Selection of crystals of space group P-3m1 by minimum direct gap

Among 11 crystals of space group P-3m1, a crystal with a minimum direct gap of 1.343 eV within 0.100 eV is sought. The minimum direct gap is obtained for one candidate after another from LDA calculations in GPAW 26.7.0. The geometries were taken from an earlier relaxation with r2SCAN+D3(BJ).

The mean atomic mass of each candidate is already known and is listed below.

```
candidate    mean atomic mass (u)
HfSeS                       96.51
CaH2O2                      14.82
Zr2HfS6                     61.48
In4SeS3                     79.30
BeS                         20.54
Mg2In2Te2S3                 69.96
Sn2Se3S                     84.40
MoSeS                       68.99
ZnHgSe2                    105.98
Hf2TiS6                     66.36
HfSn4Se10                   96.20
```

Within crystals of space group P-3m1, earlier results show a smaller minimum direct gap for most of those with a higher mean atomic mass. This serves as a guide in choosing among the candidates.

The search begins with ZnHgSe2. Its minimum direct gap is calculated as 0.222 eV.

The result lies below the target, so Sn2Se3S is taken next because of its lower mean atomic mass of 84.40 u. It gives 0.859 eV.

The linear estimate based on the last two results corresponds to a mean atomic mass of approximately 68.00 u. The next candidate is therefore MoSeS, with 68.99 u, which gives 0.756 eV.

The calculation for MoSeS runs against the rule of thumb, moving the result away from the target. Other influences besides the mean atomic mass must be present. The search continues. Since the result falls short of the target, the next candidate should have a lower mean atomic mass. This is Zr2HfS6 (61.48 u), which gives 1.386 eV.

The search is therefore complete, with this crystal as the result after four runs.